This workflow searches for the pressure that brings the volume per atom of PdPtTe2Se2 (Pm) to 22.775 Å³ (tolerance 0.030 Å³). Each run is a PBE calculation in VASP. The permitted settings are fixed at 0, 0.5, 1 and 1.5 GPa, and no other values can be requested.

Starting at 1 GPa gives a value of 22.579 Å³.

Because pressure lowers the volume per atom and the current value is too low, the workflow selects 0 GPa as the next setting. It returns 23.017 Å³.

A straight line through the last two runs reaches the target at about 0.55 GPa. The nearest available setting is 0.5 GPa, which gives 22.786 Å³.

This meets the target of 22.775 Å³ within the tolerance, which concludes the search.